**Tuning the density of SiGeO4 (C2) by biaxial strain in the (001) plane**

Sought: the biaxial strain in the (001) plane that gives SiGeO4 (C2) a density of 2.68 g/cm³ ± 0.01 g/cm³. Method: MACE-MPA-0. Program: MACE 0.3.16. Calculations are available only at 0, +0.8, +1.6 and +2.4 %.

The search begins at +0.8 % with a result of 2.72 g/cm³.

It is known that stretching a crystal usually lowers its density. As the value so far is too high, the search continued with +1.6 %. The result was 2.68 g/cm³.

This satisfies the tolerance for the target value 2.68 g/cm³, and the search ends after two runs.